The question was which of 14 crystals of space group P6/mmm had a volume per atom of 12.8 Å³, within 1.0 Å³. The volume per atom was calculated with PBE in the unnamed plane-wave code, one candidate at a time. Before the search, the mean atomic mass of every candidate was available. These values are listed in the table that follows.

\begin{tabular}{lr}
\hline
candidate & mean atomic mass (u) \\
\hline
NbAl2C2 & 34.2 \\
Cd2CuB2 & 62.0 \\
B2Br & 33.8 \\
FeSi & 42.0 \\
Ti3Al2 & 39.5 \\
SnSe5 & 85.6 \\
Ba2Hf2O & 129.5 \\
Ta3I2 & 159.3 \\
Si4PI & 45.0 \\
MoSi5 & 39.4 \\
Si4Cl & 29.6 \\
B2SbN & 39.3 \\
ZrB6 & 22.3 \\
Sn2Se & 105.5 \\
\hline
\end{tabular}

Among crystals of space group P6/mmm, a higher mean atomic mass had mostly gone with a larger volume per atom in earlier results. The choice of candidates followed this trend.

A first calculation, for B2SbN, gave a volume per atom of 15.8 Å³.

The result exceeded the target, and a candidate with a lower mean atomic mass was chosen, ZrB6 at 22.3 u. This gave 11.8 Å³.

This result met the target of 12.8 Å³ within the tolerance, so the crystal sought had been identified after two runs.